You vary the biaxial strain in the (100) plane for NaLiMg2F6 (Amm2) until its density comes to 3.175 g/cm³ within 0.010 g/cm³. The calculations run in VASP 6.6.1 with r2SCAN. Only the settings -2, -1, 0, +1 and +2 % are available for runs.

A first calculation at +1 % gives 3.075 g/cm³. The current value is too low. From physics we know that stretching a crystal usually lowers its density, so −1 % is the sensible next choice. It yields 3.175 g/cm³. The value is within the tolerance, and the search ends after two runs.